### Matching a wanted entropy at 298 K within a set of crystals that contain tungsten

Which of 11 crystals that contain tungsten has an entropy at 298 K of 32.8 J/(K·mol of atoms), within 0.7 J/(K·mol of atoms)? The entropy at 298 K is calculated for one candidate at a time, with PET-OMAD-S in UPET. The table below gives the mean atomic mass of each candidate, which is already known.

| candidate | structure | mean atomic mass (u) |
|---|---|---|
| WMo2 | I4/mmm | 125.25 |
| TaNbRuW | F-43m | 139.69 |
| CrW3 | Fm-3m | 150.88 |
| WMoC2 | P-3m1 | 75.95 |
| IrW | Pmma | 188.03 |
| NbW3 | Fm-3m | 161.11 |
| WGe3O8 | Immm | 44.14 |
| TaW | CsCl type | 182.39 |
| WSi2 | I4/mmm | 80.00 |
| V3W | Fm-3m | 84.17 |
| TaW2N3 | R32 | 98.44 |

For crystals that contain tungsten, earlier results link the mean atomic mass and the entropy at 298 K. A higher mean atomic mass mostly means a higher entropy at 298 K. The choice of candidates follows this rule. The first candidate is WMoC2. Its entropy at 298 K comes out at 17.1 J/(K·mol of atoms). This is too low, so the next candidate has a higher mean atomic mass: TaW, with 182.39 u. It gives 36.7 J/(K·mol of atoms). The last two results, on a straight line, put the target near 161.21 u in mean atomic mass. The nearest remaining candidate, NbW3 (161.11 u), gives 32.7 J/(K·mol of atoms). The result is close enough to the target of 32.8 J/(K·mol of atoms). This crystal is the answer, found after three runs.